This study addressed the strain along [11-20] under uniaxial stress required for a volume per atom of 32.91 Å³ in BiSbTe3 (P3m1), within 0.01 Å³. The volume per atom was calculated with MACE-MPA-0+D3(BJ) using MACE 0.3.16. Only the settings 0, +1.5, +3 and +4.5 % were available for the calculations.

The first run, at 0 %, gave 32.70 Å³. It is known that stretching a crystal usually gives it more volume. As the current value was too low, +3 % was tried next and yielded 32.91 Å³. The target of 32.91 Å³ was thus met within the tolerance, and no further runs were made.